Finding the biaxial strain in the (110) plane that gives ZrSnSe4 (I-4) a target band gap

For ZrSnSe4 (I-4) we ask which biaxial strain in the (110) plane gives a band gap of 0.794 eV within 0.006 eV. The answer comes from a series of PBEsol calculations carried out in ABINIT. Only 0, +1.5, +3 and +4.5 % can be chosen as settings for a run.

At 0 %, the starting point, the result is 0.818 eV.

With the first run at one end of the range giving too high a value, the search can only continue toward the other end. The next step is +3 %, which yields 0.770 eV.

Drawing a straight line through the last two points, we expect the target at about +1.5 %. At +1.5 %, the nearest setting we can use, the result is 0.796 eV.

With this, we are within the tolerance of the target, and no further runs are needed.